## Adjusting strain along [1-100] under uniaxial stress to reach a target minimum direct gap for MoS2 (P6_3/mmc)

This section describes a search for the strain along [1-100] under uniaxial stress at which the calculated minimum direct gap of MoS2 (P6_3/mmc) equals 1.71 eV within 0.01 eV. All runs used r2SCAN+D3(BJ)-ATM as implemented in the unnamed plane-wave code. Runs are available at 0, +0.75, +1.5 and +2.25 % and at no other settings.

The first run, at +1.5 %, gives 1.68 eV. This is too low, and since a single run does not indicate which direction to take, a second run was performed at +2.25 %. It gives 1.64 eV. A straight line through the last two runs reaches the target at about +0.94 %. The nearest available setting is +0.75 %, which gives 1.71 eV. This meets the target within the tolerance, and the search is therefore complete.